# The transverse speed of sound of crystals of three elements and the search for a set value

Goal: a transverse speed of sound of 1.5 km/s, within 0.1 km/s. Candidates: 10 crystals of three elements. Method: PBEsol in the unnamed plane-wave code, one candidate per run.

Each candidate's mean nearest-neighbour distance has been calculated before. The values are listed below.

| candidate | structure | mean nearest-neighbour distance (Å) |
|---|---|---|
| In6BSb7 | R3 | 2.6223 |
| Zr3CN2 | P-3m1 | 2.2830 |
| AlCuPt2 | I4/mmm | 2.6315 |
| In4Bi3As | P-43m | 2.7704 |
| ZnCd5O6 | P31m | 2.0918 |
| TiSiO4 | F-43m | 1.6535 |
| SnSiO4 | F-43m | 1.6625 |
| GaIn6As7 | R3 | 2.5701 |
| SrTiO3 | R3m | 2.0632 |
| BaTiSe3 | cubic perovskite | 2.7005 |

Among crystals of three elements, earlier results link mean nearest-neighbour distance and transverse speed of sound: those with a larger mean nearest-neighbour distance mostly have a lower transverse speed of sound. This helps us pick.

We calculate SnSiO4 first. It gives 2.9 km/s.

The result is above the target. Next: a crystal with a larger mean nearest-neighbour distance, namely Zr3CN2 (2.2830 Å). Result: 4.9 km/s.

The result for Zr3CN2 moved away from the target. This goes against the rule of thumb. So mean nearest-neighbour distance is not all that counts. The search goes on. Since the result is too high, we choose a crystal with a larger mean nearest-neighbour distance. This is In4Bi3As, at 2.7704 Å. Its result is 1.5 km/s.

So this is the crystal we were looking for.